Dependence of the strain normal to the plane of CuSe (P6_3/mmc) on the biaxial strain in the (0001) plane

The question here is which biaxial strain in the (0001) plane gives CuSe (P6_3/mmc) a strain normal to the plane of 0.56 %, within 0.10 %. It is answered by a series of LDA calculations in VASP 6.6.1. Calculations are available only at the settings -2.4, -1.2, +1.2 and +2.4 %.

The first run, at +1.2 %, gives −0.52 %.

It is established that a crystal that is stretched in a plane usually gets thinner across it. Since the value so far is too low, the search moved to −2.4 %, where the calculation gave 1.17 %.

The last two results, joined by a straight line, point to about −1.1 %. Since the nearest available setting is −1.2 %, the next run is made there. It gives 0.57 %.

Since this value is within the tolerance of the target value, no further runs are needed.

Each run mentioned above appears in the table below, listed in the order of its calculation.

```
strain (%)  normal strain (%)
1.2                     −0.52
−2.4                     1.17
−1.2                     0.57
```